Which of 12 crystals that contain oxygen has an effective electron mass of 0.64 mₑ, within 0.05 mₑ? We calculate the effective electron mass for one candidate at a time, using PBEsol in VASP. We already have the minimum direct gap for each candidate from earlier calculations. Here they are.

```
candidate	structure	minimum direct gap (eV)
La2TiGeO7	Cmc2_1	2.7
HfGe2SnO6	I4/m	1.9
KSn2BiO6	Amm2	2.1
Ca3NbAlO7	I4mm	1.0
KBe2BO3F2	R32	6.2
Ba2Ga2HgO6	R-3m	0.6
Ba3ZrAl2O8	Cm	3.0
ZrHf2O6	C222	4.7
LaYSi2O7	C2	4.8
Al3Cu2AgO6	C2/m	2.2
Zr3HfO8	P2	4.3
CsLiNb2O6	R32	1.5
```

Among crystals that contain oxygen, a larger minimum direct gap mostly goes with a larger effective electron mass. This is known from earlier results. It guided my choice.

First we calculate Ca3NbAlO7. It gives 0.40 mₑ. The value is too low, so the next crystal needs a larger minimum direct gap. We try CsLiNb2O6 (1.5 eV) and get 0.39 mₑ. CsLiNb2O6 did not behave as expected. Its result is further from the target. This shows that minimum direct gap is not the only factor. We keep searching. Since the result is too low, we look for a larger minimum direct gap. KSn2BiO6 has 2.1 eV. Its result is 0.32 mₑ. The result for KSn2BiO6 moved away from the target. This goes against the rule of thumb. So minimum direct gap is not all that counts. We continue the search. Since the result is too low, we look for a larger minimum direct gap. La2TiGeO7 has 2.7 eV. Its result is 2.83 mₑ. A linear estimate from the last two results gives a minimum direct gap of about 2.2 eV. Al3Cu2AgO6 is the closest of the remaining candidates, with 2.2 eV. It gives 0.62 mₑ. This result is within the tolerance, so the search is over. This is the crystal we wanted.